To find the biaxial strain in the (11-20) plane that brings the band gap of ScZnInO4 (R3m) to 3.29 eV (tolerance 0.01 eV), we ran a series of mBJ calculations in VASP. For the geometries, we relied on an earlier relaxation with r2SCAN. Within this study, runs can be made at 0, +0.75, +1.5 and +2.25 % and at no other setting.

At 0 %, the initial calculation yields 3.34 eV.
+0.75 % was tried next, because the first run, made at the end of the range of settings, gave a value that was too high and left candidates on one side only. It gave 3.29 eV.
Since this result is within the tolerance, no further runs were needed. In total, the search took two runs.